Calculations with PBE in GPAW 26.7.0 are used to find the strain along [001] under uniaxial stress that brings the mean nearest-neighbour distance of Cs2GeSnI6 (P4/m) to 3.226 Å, within 0.001 Å. Calculations are available only at the following settings: -3, -2, -1 and 0 %.

At 0 %, the first run yields 3.243 Å.

Because stretching a crystal usually moves its atoms apart and the value so far is too high, -1 % is the setting to try next. It gives 3.237 Å.

A linear estimate from the last two runs points to about -2.8 %. The closest setting available is -3 %, which gives 3.226 Å.

The target of 3.226 Å is thus met within the tolerance, and the search stops here.